The question is at what strain along [100] under uniaxial stress the volume per atom of HfGeSe4 (I4_1/a) equals 23.34 Å³, give or take 0.01 Å³. Each run is a SevenNet-0 calculation in SevenNet. Only a fixed set of settings can be run here: -1.2, 0, +1.2 and +2.4 %.

The first run, at 0 %, gives 23.17 Å³.

The value so far is too low. Since stretching a crystal usually gives it more volume, the next setting to try is +2.4 %. It gives 23.34 Å³. This meets the target, and we stop.